Which of 13 crystals of space group Pmc2_1 has a band gap of 0.7 eV, within 0.1 eV? To answer this, the band gap is calculated for one candidate at a time with PBEsol in Quantum ESPRESSO. Each structure had first been relaxed with PBE.

For every candidate, the mean atomic mass is known in advance:

| candidate | mean atomic mass (u) |
|---|---|
| Co2SiGe | 54.65 |
| NaBS2 | 24.48 |
| Cu2ICl | 72.36 |
| VGaO4 | 30.78 |
| Pt2SiGe | 122.72 |
| Ta2NbN3 | 82.80 |
| Ni2SiGe | 54.53 |
| VNiPt2Si2 | 92.66 |
| Cu2IBr | 83.47 |
| Cu2IF | 68.25 |
| TaVO5 | 44.56 |
| Ru2AsP | 77.01 |
| MgZnS2 | 38.45 |

For crystals of space group Pmc2_1, previous results indicate that the mean atomic mass and the band gap tend to move in opposite directions, a higher mean atomic mass mostly accompanying a smaller band gap. The next candidate is chosen with this in mind.

The first calculation, for TaVO5, yields 1.5 eV.

Too high, so the search moves to a higher mean atomic mass. Cu2ICl, at 72.36 u, yields 0.7 eV.

The crystal sought has therefore been found, after two runs.